The task is to find, among 10 films that contain chlorine, a crystal whose electron affinity is 4.55 eV within 0.10 eV. I run HSE06@PBE in GPAW for one candidate after another. Before these calculations, I relaxed the crystal structures with a different method, PBE. For each candidate, the band gap is known from earlier work, and I collect the values in the following table.

| candidate | crystal structure | film | band gap (eV) |
|---|---|---|---|
| Cs2BrCl(10-10) | R-3m | 4.4 Å | 4.4 |
| CsRbPtCl6(110) | F-43m | 11.0 Å | 3.3 |
| CaHCl(11-20) | P6_3/mmc | 5.8 Å | 4.2 |
| K3BrCl2(11-20) | P-6m2 | 6.7 Å | 5.1 |
| K2BrCl(110) | P4/mmm | 9.8 Å | 5.7 |
| RbNaICl(110) | P4mm | 12.9 Å | 4.8 |
| Li5I3Cl2(110) | – | 11 Å, Cl at the surface | 3.8 |
| Rb2TeCl6(111) | Fm-3m | 6.1 Å | 3.6 |
| Mg2ClF3(100) | – | 9 Å, Cl at the surface | 4.7 |
| K2PtCl6(111) | Fm-3m | 17.3 Å | 3.3 |

I choose the candidates using a trend from earlier results: among films that contain chlorine, the electron affinity is mostly smaller where the band gap is larger.

I begin the search with CaHCl(11-20) and obtain 1.10 eV. This is too low, so I take a crystal with a smaller band gap next: CsRbPtCl6(110), whose band gap is 3.3 eV. It gives 4.57 eV. So this crystal is the one I wanted, and I stop here.